The target was an effective hole mass of 0.93 mₑ, with a tolerance of 0.05 mₑ, and the candidates were 8 crystals of space group P-3m1. Each run used r2SCAN in Quantum ESPRESSO and covered a single candidate. All crystal structures had been relaxed beforehand with PBE. Each candidate's minimum direct gap had been calculated earlier. The values were as follows.

| candidate | minimum direct gap (eV) |
|---|---|
| Na3I2Cl | 4.0 |
| LaYSc2O6 | 3.8 |
| CsAu3O2 | 2.3 |
| CsAg3O2 | 1.7 |
| LaScO3 | 3.5 |
| BaCd2P2 | 1.0 |
| Rb3BrCl2 | 5.2 |
| Sr2H3I | 3.3 |

For crystals of space group P-3m1, earlier results indicated that a larger minimum direct gap mostly went with a larger effective hole mass. We used this to choose among the candidates. The search started with CsAu3O2. Its effective hole mass was 0.67 mₑ. The last value fell short of the target, so Sr2H3I, with its larger minimum direct gap of 3.3 eV, was calculated next, giving 0.37 mₑ. Contrary to the rule of thumb, the value for Sr2H3I lay further from the target, which showed that minimum direct gap alone did not decide the outcome. We continued. Since the value was below the target, the search moved to a larger minimum direct gap with Na3I2Cl, at 4.0 eV, which gave 0.93 mₑ. This crystal fell within the tolerance, so the search was complete after three runs.